Search among crystals of space group I4/mmm for a target volume per atom

The volume per atom was to come to 20.12 Å³, within 0.50 Å³, for one of 9 crystals of space group I4/mmm. The candidates were calculated singly with revPBE in VASP.

Known values of the mean atomic mass for the candidates were as follows:

\begin{tabular}{lr}
\hline
candidate & mean atomic mass (u) \\
\hline
Sn & 118.7 \\
BaNi2P2 & 63.3 \\
Sc & 45.0 \\
TiAl3 & 32.2 \\
Ta3Cu & 151.6 \\
In & 114.8 \\
Cu3O2 & 44.5 \\
Rb3Ba & 98.4 \\
SrCu2As2 & 72.9 \\
\hline
\end{tabular}

The candidates were ordered using earlier results for crystals of space group I4/mmm: in those, a higher mean atomic mass mostly meant a larger volume per atom.

The calculation for TiAl3, taken first, gave 16.17 Å³. Being too low, the result pointed to a higher mean atomic mass. Cu3O2 (44.5 u) was calculated next and gave 12.58 Å³. With Cu3O2, the result moved away from the target despite its mean atomic mass. The rule of thumb did not hold here, and the search went on. Being too low, the result pointed to a higher mean atomic mass. BaNi2P2 (63.3 u) was calculated next and gave 19.14 Å³. Drawing a straight line through the last two results gave a mean atomic mass of about 66.1 u. SrCu2As2, at 72.9 u, was closest among those left and gave 20.04 Å³. SrCu2As2 met the target of 20.12 Å³ with 20.04 Å³, after four runs.